### Finding the biaxial strain in its plane that gives NiSe (single layer) a specified density of states near the Fermi level

This problem asks for the biaxial strain in its plane that brings the density of states near the Fermi level of NiSe (single layer) to 1.227 states/eV per atom, within 0.007 states/eV per atom. Each run is a PBE calculation in VASP. Only the settings 0, +1, +2 and +4 % are available for the runs.

Starting at 0 %, the calculation gives 1.266 states/eV per atom. The first run, at the extreme setting, gave a value that was too high, which leaves only one direction open. The run at +2 % comes next and yields 1.185 states/eV per atom.

A straight line through the last two runs reaches the target at about +1.0 %. The nearest available setting is +1 %, which gives 1.223 states/eV per atom. This result is acceptable within the tolerance, which ends the search.